We ask which of 10 crystals of space group Pm that contain sulfur has a formation energy of −0.61 eV/atom, within 0.02 eV/atom. We compute the formation energy for one candidate at a time with PBE+D3(BJ) in GPAW 26.7.0. Known values of the volume per atom, from earlier calculations, are listed for each candidate in the table.

```
candidate,volume per atom (Å³)
Al5Ga3Te3Se3S2,25.8
W2Mo2SeS7,17.6
TaReS4,17.6
Mo4Te2Se5S,20.4
W2SeS3,18.1
Al7GaTe3Se3S2,25.8
Bi4Sb4Te3Se3S6,27.1
Sn2SeS3,23.2
W3MoSe3S5,18.3
Bi4Se3SI4,31.4
```

Among crystals of space group Pm that contain sulfur, those with a larger volume per atom mostly have a higher formation energy, according to earlier results. The search uses this trend. The search begins with Al7GaTe3Se3S2. Its formation energy is −0.54 eV/atom. The result is too high. We therefore pick a crystal with a smaller volume per atom: Sn2SeS3, at 23.2 Å³. It gives −0.50 eV/atom. Sn2SeS3 does not follow the trend. Its result moves away from the target, so the volume per atom is not the sole guide. The search goes on. Since the value is above the target, we try Mo4Te2Se5S, with a smaller volume per atom of 20.4 Å³. This gives −0.60 eV/atom. This lies within the tolerance, so this crystal is the one looked for.